## Finding the biaxial strain in the (0001) plane that gives GaSe (P6_3/mmc) a target band gap

The aim is to find the biaxial strain in the (0001) plane at which GaSe (P6_3/mmc) has a band gap of 0.964 eV (tolerance 0.040 eV). Calculations were run with PBE+D3(BJ) in Quantum ESPRESSO 7.5. The available settings are limited to -0.8, 0, +0.8 and +1.6 %.

Run 1 is at 0 % and gives 0.846 eV. As the result falls short of the target and one run cannot indicate the way to go, a further calculation is done at +1.6 %, with a result of 0.486 eV. From a linear estimate the target should lie at roughly -0.52 %. The run is made at -0.8 %, the closest available setting, and returns 1.034 eV. Between the neighbouring settings -0.8 % and 0 % the result passes through 0.964 eV, but no available setting lands within the tolerance. The best is -0.8 %, which gave 1.034 eV. By linear interpolation the target would be reached at about -0.50 %.